## Setting the volume per atom of Si5SnC6 (C2) by variation of biaxial strain in the (100) plane

Target for this series: a volume per atom of 11.44 Å³ for Si5SnC6 (C2), within 0.02 Å³, by adjusting the biaxial strain in the (100) plane. Calculations are done with r2SCAN in VASP. It should be recorded that runs were possible at 0, +0.8, +1.6 and +2.4 % and at no other settings.

At 0 %, the result was 11.14 Å³.

It is known that stretching a crystal usually gives it more volume. As the present value is too low, the search moved to +1.6 %, which gave 11.44 Å³.

The result agrees with the target of 11.44 Å³ within the tolerance, so no further runs are needed. The search took two runs.